The question is this. At which share of V replaced by Hf does the net spin moment per atom of VCo (CsCl type) reach 0.468 μB, within 0.020 μB? We answer it with calculations using TPSS in VASP 6.6.1. A different method, r2SCAN, was used to relax the structures first. Not every setting can be computed. The runs are limited to 0, 25, 50, 75 and 100 %.

Our first run is at 0 %. It yields 0.959 μB. The first setting tried was the outermost one available. The value it produced was too high. Only one direction is left open. The next run uses 50 % and returns 0.793 μB.

The last step went the right way but not far enough. The next run goes further, to 75 %, and gives 0.650 μB. The change helped, yet the target is still ahead. The next run, at 100 %, yields 0.480 μB. We are now within the tolerance, and the search is complete.

The table below lists every run described above, in the order in which it was made.

| share replaced (%) | net moment per atom (μB) |
|---|---|
| 0 | 0.959 |
| 50 | 0.793 |
| 75 | 0.650 |
| 100 | 0.480 |